### A search of crystals of space group I4mm by formation energy

The question is which of 15 crystals of space group I4mm has a formation energy of −1.592 eV/atom, within 0.100 eV/atom. I calculated the formation energy for one candidate at a time, with PBE in Quantum ESPRESSO 7.5.

Each candidate's mean atomic mass is already available. I list them below.

| candidate | mean atomic mass (u) |
|---|---|
| TiWO5 | 44.53 |
| CaLaGaO4 | 44.67 |
| Ba3SrI4F4 | 90.27 |
| CaLaAlO4 | 38.57 |
| ScBiTeO2 | 82.71 |
| Cs2YInBrCl5 | 72.67 |
| GaIn4SbAs4 | 95.05 |
| Zr3Hf2CN4 | 69.87 |
| Au3Pt3WMo | 181.99 |
| Sr3HfMoO7 | 54.11 |
| SnPb2TeS2 | 120.80 |
| Ba3Zr2Te3S4 | 92.12 |
| CaLaInO4 | 51.11 |
| Zr3Hf3WN7 | 77.93 |
| W3MoSi7Ge | 76.39 |

I went by a trend seen in earlier results for crystals of space group I4mm. Those with a higher mean atomic mass mostly have a higher formation energy.

I started with Au3Pt3WMo, which gives 0.294 eV/atom.

That is too high. So the next candidate has a lower mean atomic mass: SnPb2TeS2, at 120.80 u. It gives −0.418 eV/atom.

The result is above the target. I moved to a crystal with a lower mean atomic mass, ScBiTeO2 with 82.71 u. It comes out at −1.757 eV/atom.

A straight line through the last two points suggests a mean atomic mass of about 87.40 u. So I took Ba3SrI4F4, at 90.27 u, the closest remaining match. That gives −2.937 eV/atom.

Ba3SrI4F4 took the result further from the target. That shows the mean atomic mass is only a rough guide. A value below the target calls for a higher mean atomic mass. The choice is GaIn4SbAs4, whose mean atomic mass is 95.05 u, and its result is 0.005 eV/atom.

The value is too high. Next came Ba3Zr2Te3S4, with a lower mean atomic mass of 92.12 u. That gives −1.546 eV/atom.

That matches the target of −1.592 eV/atom. The search ends with this crystal, after six runs.